The in-plane stress of ReMo3Se3S5 (P3m1) was calculated with the unnamed plane-wave code at the PBE+D3(BJ) level for several values of the biaxial strain in the (0001) plane, until a value of -3.30 GPa was reached within 0.30 GPa. The search is limited to the values -1.6, -0.8, +0.8 and +1.6 %, at which calculations can be performed.

A value of 1.58 GPa resulted from the initial run at +0.8 %.

The value obtained so far was too high. Since more stretching needs more tensile stress, the search moved to -1.6 %, which gave -3.29 GPa. With this value, the target is reproduced within the tolerance, and the search was terminated.